This search targets a density of 13.79 g/cm³ (within 0.30 g/cm³) among 12 crystals of space group Pmmn. I calculate candidates one by one with PET-MAD-S 1.6 in UPET 0.3.1. The following table lists the mean atomic mass of all candidates, which is known beforehand.

\begin{tabular}{lr}
\hline
candidate & mean atomic mass (u) \\
\hline
ZrTiNb2Si4 & 54.66 \\
Hf2SiC & 99.27 \\
Ta2SiC & 100.50 \\
ScTiN2 & 30.21 \\
ZnPbS2 & 84.17 \\
HfNbN2 & 74.85 \\
Ti2SiC & 33.96 \\
ScGaN2 & 35.67 \\
RbAlF4 & 31.41 \\
VPdPt & 117.48 \\
NiSi & 43.39 \\
NbNi3 & 67.25 \\
\hline
\end{tabular}

Since earlier results for crystals of space group Pmmn mostly pair a higher mean atomic mass with a higher density, I use the mean atomic mass to pick which candidate to try.

For the first candidate, ScGaN2, the calculation gives 5.71 g/cm³.

The result falls short of the target. I therefore choose VPdPt, whose mean atomic mass is higher at 117.48 u, and obtain 13.67 g/cm³.

The value agrees with 13.79 g/cm³ within the tolerance, so this crystal is the answer to the search.